**Target change in volume per atom of BaAl2SnO6 (R32): scan over pressure**

The question was at which pressure the change in volume per atom of BaAl2SnO6 (R32) would come to −0.957 %, with a tolerance of 0.100 %. Calculations with rigid-ion Morse in LAMMPS were used to answer it. Only the settings 1.5, 3, 4.5 and 6 GPa were accessible to the calculations.

The search began with a run at 4.5 GPa and a result of −2.572 %.
This came out too low, but one run alone did not show the direction, so a second run followed at 1.5 GPa, giving −0.912 %.
With this result inside the tolerance, the search was complete after two runs.
From interpolation between the runs, the setting for exactly −0.957 % was estimated at about 1.58 GPa.